Wanted is the share of Ni replaced by Pt at which the lattice parameter a of Ni2Pd (Immm) comes to 2.6550 Å, give or take 0.0010 Å. The answer comes from calculations with MACE-MPA-0 in MACE. Results can be obtained at 0, 5.56, 10 and 25 % only.

The first run, at 0 %, gives 2.6478 Å.

The first run used a setting at one end of the range. Its value was too low. Only settings on one side remain. The next run uses 5.56 %. It gives 2.6553 Å.

This matches the target of 2.6550 Å within the tolerance. The search stops here.